The task is to find the thickness of a film with (001) faces that gives Fe (bcc) a mean nearest-neighbour distance of 2.4637 Å, to within 0.0006 Å. The runs use EAM in LAMMPS. Calculations are available only at the following settings: 5.7, 8.5, 11.3 and 14.2 Å.

The first run, at 5.7 Å, gives 2.4586 Å. Starting at an extreme setting gave a value below the target. The remaining candidates therefore all lie on one side, and 8.5 Å is tried next. The result is 2.4638 Å. Here the result meets the tolerance, and the search ends.